I search 9 crystals that contain titanium for a minimum direct gap of 0.44 eV, within 0.02 eV, calculating each candidate in turn with r2SCAN in VASP. Before these calculations, I relaxed the crystal structures with r2SCAN+D3(BJ).

For every candidate, the mean atomic mass is known in advance and given below.

```
candidate	mean atomic mass (u)
TiS2 (R-3m)	37.33
TiZnAs2S8 (C2)	43.30
Hf2TiSe6 (P-3m1)	97.63
Hf4TiSe8S2 (P3m1)	97.18
TiSn2S6 (C2/m)	53.07
Zr2TiSe5S (Cm)	73.03
Hf2TiS6 (P-3m1)	66.36
HfTiS4 (P2/m)	59.10
HfTiS4 (C2/c)	59.10
```

In earlier results for crystals that contain titanium, the minimum direct gap mostly went down when the mean atomic mass went up. This guides the search.

My first run is for Hf2TiSe6, and the result is 0.39 eV.

Too low, so I move to a lower mean atomic mass and pick Hf4TiSe8S2 (97.18 u). The result is 0.40 eV.

Since this falls short, the next candidate should have a lower mean atomic mass. I choose Zr2TiSe5S, at 73.03 u, and get 0.49 eV.

No untried candidate has a mean atomic mass in the window from 73.03 u to 97.18 u, which is where the results and the search rule point. I therefore end the search after three runs. The nearest value came from Hf4TiSe8S2: 0.40 eV.